## Identifying a crystal with a prescribed net spin moment per atom among crystals that contain oxygen

Among 10 crystals that contain oxygen, one with a net spin moment per atom of 0.17 μB within 0.03 μB is sought. Candidates are calculated one after the other with WC using FLEUR MaX-R8.1. Structural relaxation had been carried out beforehand with r2SCAN, and the resulting structures were used without further change. The density of states near the Fermi level of each candidate is known from earlier calculations and is listed in the following table.

```
candidate,DOS within 0.2 eV of the Fermi level (states/eV per atom)
Sr2ZrRuO6 (P4/mmm),0.3
HfVO4 (P4/mmm),0.4
NiO (CsCl type),1.4
SrRuO3 (cubic perovskite),0.5
La2TiCoO6 (Fm-3m),0.2
Fe2O3 (R-3c),1.3
CaRu2PbO6 (I-42m),0.6
NiBiO3 (Imma),0.4
Ba2TiRuO6 (P4/mmm),0.4
SrCaRu2O6 (I-42m),0.5
```

The choice of candidates draws on earlier results for crystals that contain oxygen, which indicate that a higher density of states near the Fermi level mostly goes together with a larger net spin moment per atom. The first candidate is La2TiCoO6, with a net spin moment per atom of 0.10 μB. Since the result falls short of the target, the next candidate is chosen with a higher density of states near the Fermi level. This is HfVO4, with a density of states near the Fermi level of 0.4 states/eV per atom, and its calculation yields 0.17 μB. With this result, the crystal sought has been found, the target of 0.17 μB having been met after two runs.